The task: find, among 13 elemental crystals, one with a c-axis product of resistivity and mean free path of 6.01 ×10⁻¹⁶ Ω m², to within 0.20 ×10⁻¹⁶ Ω m². Each candidate is calculated separately with PBE in VASP 6.6.1.

Earlier calculations give the volume per atom of each candidate:

| candidate | volume per atom (Å³) |
|---|---|
| Sn (I4_1/amd) | 28.31 |
| Sn (hcp) | 27.70 |
| Os (hcp) | 14.27 |
| Pb (hcp) | 31.93 |
| Hf (hcp) | 22.45 |
| La (hcp) | 37.68 |
| Al (hcp) | 16.59 |
| Al (P6/mmm) | 17.15 |
| In (I4/mmm) | 27.50 |
| Au (bcc) | 18.01 |
| Ir (hcp) | 14.58 |
| Mo (bcc) | 15.85 |
| Au (I4/mmm) | 17.93 |

Earlier results for elemental crystals show that a larger volume per atom mostly goes with a larger c-axis product of resistivity and mean free path. This guides the choice.

The first candidate is Pb. Its c-axis product of resistivity and mean free path comes out at 8.21 ×10⁻¹⁶ Ω m². This is too high. So the next crystal should have a smaller volume per atom. We take In, with volume per atom 27.50 Å³. It gives 7.87 ×10⁻¹⁶ Ω m². The result is above the target. Next: a crystal with a smaller volume per atom, namely Hf (22.45 Å³). Result: 11.75 ×10⁻¹⁶ Ω m². This is further from the target, not closer. So volume per atom does not explain everything. The search continues after Hf. Since the result is too high, we choose a crystal with a smaller volume per atom. This is Os, at 14.27 Å³. Its result is 4.38 ×10⁻¹⁶ Ω m². A straight line through the last two results reaches the target at a volume per atom near 16.08 Å³. The closest candidate still left is Mo (15.85 Å³), which gives 6.10 ×10⁻¹⁶ Ω m². So the search ends with this crystal, close enough to 6.01 ×10⁻¹⁶ Ω m².